The question: at which biaxial strain in the (0001) plane does the density of GaIn3Se2S2 (P3m1) reach 4.76 g/cm³, within 0.02 g/cm³? We answer it with PET-OMat-S+D3(BJ) calculations in UPET 0.3.1. Only -1.5, 0, +1.5 and +3 % can be used as settings.

The search begins at 0 %, where the value is 4.96 g/cm³.

The current result is too high. We know that stretching a crystal usually lowers its density. So we move to +1.5 %. The result there is 4.86 g/cm³.

From the last two runs, a linear estimate gives about +3.0 %. The closest setting we can use is +3 %. This gives 4.77 g/cm³.

This meets the target of 4.76 g/cm³. The search took three runs.

The table sums up the runs. The rows follow the order of calculation.

| strain (%) | density (g/cm³) |
|---|---|
| 0 | 4.96 |
| 1.5 | 4.86 |
| 3 | 4.77 |